For CeO2 (fluorite), the question was which strain along [110] under uniaxial stress would bring the band gap to 13.924 eV, within 0.004 eV. Runs with Hartree-Fock in VASP were made to settle it. The calculations started from structures that had been relaxed with r2SCAN. The available settings were 0, +0.8, +1.6 and +2.4 %, and no calculations were made between or beyond them.

We began at 0 % and obtained 13.987 eV.

With the first run at the end of the available range and its result too high, every remaining candidate lay on one side. We took +1.6 % next and obtained 13.923 eV. This was within the tolerance of the target, and the search ended after two runs.